Using GPAW and PBE0@PBE, the band gap of 14 crystals of space group R-3m is calculated candidate by candidate until one reaches 3.4 eV within 0.3 eV. Structural relaxation was not part of these runs: it had been done before with PBEsol. The candidates, with their known mean atomic mass, are:

```
candidate    mean atomic mass (u)
MgCdSe2                      73.7
Ge2TeSe                      88.0
NaTlO2                       64.8
YGaN2                        46.7
LiInO2                       38.4
Ba3P2O8                      46.3
Ba2SbCl                     108.0
Cs2Cd2Br3F3                  78.7
NaInSe2                      73.9
Ca3P2O8                      23.9
MgSnN2                       42.8
Sr3P2O8                      34.8
MgZnO2                       30.4
NaBiSe2                      97.5
```

Here we rely on earlier results for crystals of space group R-3m, in which a higher mean atomic mass mostly goes together with a smaller band gap.

For Sr3P2O8, the first candidate, the result is 8.3 eV. To bring the value down, Ge2TeSe is calculated (mean atomic mass 88.0 u, higher): 0.8 eV. Drawing a straight line through the last two points suggests a mean atomic mass of roughly 69.6 u. We take MgCdSe2, with 73.7 u, and obtain 2.1 eV. From a linear estimate, the target corresponds to a mean atomic mass near 59.4 u. The closest remaining crystal is NaTlO2, at 64.8 u, and its result is 2.4 eV. Next, a linear estimate gives a mean atomic mass of about 35.1 u, and LiInO2, with 38.4 u, is the closest candidate left. It gives 4.6 eV. By a straight line through the two latest results, the target lies near a mean atomic mass of 52.8 u. Trying YGaN2 (46.7 u) gives 3.4 eV. This is the crystal we were looking for, so the search ends.